Calculations with PBE+U in VASP 6.6.1 were used to find, among 13 crystals that contain mercury, one whose formation energy is −2.59 eV/atom, within 0.09 eV/atom. One candidate was calculated at a time.

The following table lists the mean atomic mass of each candidate, as already known:

| candidate | mean atomic mass (u) |
|---|---|
| InFeHg4O7 (P6_3/mmc) | 83 |
| CrHgO3 (P4/mbm) | 60 |
| Mn4Co3HgO12 (Im-3) | 39 |
| NaFeHgF6 (P321) | 44 |
| Ba3CrHgO6 (C2/c) | 69 |
| Eu13Mn4Hg7 (R3m) | 150 |
| Gd6Hg4PdRh12 (Im-3m) | 134 |
| Cr4HgO7 (C2/c) | 43 |
| LiMnHgF6 (C2/c) | 42 |
| Co5HgO8 (F-43m) | 45 |
| K2MnHgF6 (I4/mmm) | 45 |
| MnCoHgF6 (P4_2nm) | 48 |
| VTl4HgO5 (Cmcm) | 104 |

Among crystals that contain mercury, earlier results indicate that the formation energy is mostly higher where the mean atomic mass is higher. This served as a guide in the search.

First, Ba3CrHgO6 was calculated, with a result of −2.39 eV/atom.

Too high a result was obtained, and the next candidate, MnCoHgF6, was picked for its lower mean atomic mass of 48 u. Its result is −2.33 eV/atom.

Against the rule of thumb, MnCoHgF6 took the result further from the target. Evidently the mean atomic mass is not the only thing that matters, and the search went on. To bring the result down, LiMnHgF6 was taken next, as its mean atomic mass of 42 u is lower. It gave −2.54 eV/atom.

This lies within the tolerance, and the search was stopped after three runs, with this crystal as the result.